## Finding the pressure that gives Al (fcc) a target lattice parameter a

The task is to find the pressure at which Al (fcc) has a lattice parameter a of 3.99 Å, to within 0.01 Å. The lattice parameter a is calculated with EAM in LAMMPS. Keep in mind that the crystal can be computed at 0, 4, 8 and 16 GPa only.

The first run, at 8 GPa, gives 3.92 Å. The value so far is too low. Since pressure usually shortens the lattice parameters, the next setting to try is 4 GPa, which gives 3.98 Å. That result is close enough to 3.99 Å, and the search stops after two runs.